The task: find one of 14 molybdenum-doped crystals that contain tungsten whose change in volume per atom is −0.38 %, within 0.01 %. We calculate candidates one by one with PET-OMAD-S in UPET 0.3.1. For each candidate, earlier calculations provide the distance to the site's neighbours. We list these values below.

```
candidate  crystal structure                                                              defect  mean distance to neighbours (Å)
IrWO5                   Amm2                                          Mo-doped, cell of 28 atoms                           1.9403
Rh3W                P6_3/mmc                                          Mo-doped, cell of 24 atoms                           2.6961
Ta2RuW                P4/mmm                                          Mo-doped, cell of 32 atoms                           2.7402
WTeO6                    R-3  Mo-doped, +1% biaxial strain in the (0001) plane, cell of 32 atoms                           1.9017
W4Si5Ge3                  Cm                                          Mo-doped, cell of 36 atoms                           2.6570
HfWO5                   Pmma                                          Mo-doped, cell of 28 atoms                           1.9017
NbWCN                   P3m1                                          Mo-doped, cell of 36 atoms                           2.1638
W                        bcc                                          Mo-doped, cell of 32 atoms                           2.7303
TiWCS                  P-6m2                                          Mo-doped, cell of 32 atoms                           2.1317
TiW2               CdI2 type                                          Mo-doped, cell of 27 atoms                           2.7152
WSi2                  I4/mmm                                          Mo-doped, cell of 27 atoms                           2.6092
WO3                   P4/nmm   Mo-doped, −1% biaxial strain in the (001) plane, cell of 32 atoms                           1.8532
HfW2             cubic Laves                                          Mo-doped, cell of 24 atoms                           3.1380
Al12W                   Im-3                                          Mo-doped, cell of 52 atoms                           2.7108
```

For molybdenum-doped crystals that contain tungsten, earlier results link the two properties: when the distance to the site's neighbours is larger, the change in volume per atom is mostly smaller. We choose candidates with this in mind.

The search begins with Mo-doped WTeO6, at a change in volume per atom of −0.03 %. Too high. Mo-doped WSi2 has a larger distance to the site's neighbours, 2.6092 Å. Its result is −0.09 %. We need a lower value, so we move to a larger distance to the site's neighbours. Mo-doped Ta2RuW has 2.7402 Å and gives −0.38 %. This is the crystal we are looking for, so the search ends.